We look among 12 crystals that contain aluminium for one with a mean nearest-neighbour distance of 2.666 Å, within 0.040 Å. The mean nearest-neighbour distance is calculated for one candidate at a time, with r2SCAN in VASP. The known mean atomic masses of the candidates are as follows.

```
candidate	mean atomic mass (u)
TaNbAl2O8 (C2)	38
ScAl2InS6 (Cm)	41
Mo2AlN (P6_3/mmc)	58
AlB2N3 (Imm2)	15
Ti5Al10Ru (P4mm)	38
AlIn4Sb5 (Imm2)	110
Al3NiCu (P-3m1)	41
Al2SbAs (Pmn2_1)	63
AlGa3P3N (Pmm2)	43
Sc2AlInN4 (C2/m)	36
Al4CoNiPt2 (Pm)	77
AlGa3P4 (P-4m2)	45
```

For crystals that contain aluminium, mean atomic mass and mean nearest-neighbour distance mostly rise together in earlier results. A higher mean atomic mass therefore suggests a larger mean nearest-neighbour distance.

A first calculation, for Sc2AlInN4, gives 2.164 Å.

Below the target, the search moves to a higher mean atomic mass and takes Al4CoNiPt2 (77 u). This gives 2.446 Å.

By a straight line through the last two points, the target lies near a mean atomic mass of 109 u. We take AlIn4Sb5, with 110 u, and obtain 2.771 Å.

The search ended without a match. The results so far and the search rule place the wanted mean atomic mass between 77 u and 110 u. No untried candidate falls in that range. The closest result was that of AlIn4Sb5, at 2.771 Å.